## Looking through films that contain sodium for a crystal with a given electron affinity

This search asks which of 12 films that contain sodium reaches an electron affinity of 2.189 eV, within 0.100 eV. The electron affinity is computed for a single candidate at each step, with r2SCAN in VASP. Structural relaxation was done in a separate step with PBE, ahead of these calculations. The table below lists the band gap for every candidate, taken from earlier calculations.

| candidate | crystal structure | film | band gap (eV) |
|---|---|---|---|
| Na2HgO2(110) | I4/mmm | 9.8 Å | 2.2 |
| NaLi2Bi(0001) | – | 8 Å, Na at the surface | 0.4 |
| NaAlGe(100) | P4/nmm | 4.2 Å | 0.3 |
| Na2Se(110) | – | 10 Å, Na at the surface | 2.5 |
| CsNaF2(11-20) | R-3m | 9.5 Å | 5.3 |
| NaSbSeS(11-20) | R3m | 10.2 Å | 1.3 |
| NaNO2(010) | Imm2 | 8.2 Å | 2.1 |
| Na6PbO5(100) | I4mm | 11.7 Å | 0.3 |
| NaCrSe2(11-20) | R-3m | 7.6 Å | 0.4 |
| Na3Sb(10-10) | P6_3/mmc | 4.6 Å | 0.6 |
| CsNa2BO3(100) | – | 9 Å, O at the surface | 2.3 |
| KNaCl2(11-20) | R-3m | 10.6 Å | 5.1 |

Earlier results give us a hint for films that contain sodium. Those whose band gap is larger mostly have an electron affinity that is smaller, so we pick candidates with that in mind.

The first candidate is Na2HgO2(110), with an electron affinity of 2.818 eV.

We need to come down, so we try a larger band gap: Na2Se(110) at 2.5 eV, which gives 2.245 eV.

That lies close enough to 2.189 eV, so this is the crystal the search was meant to find.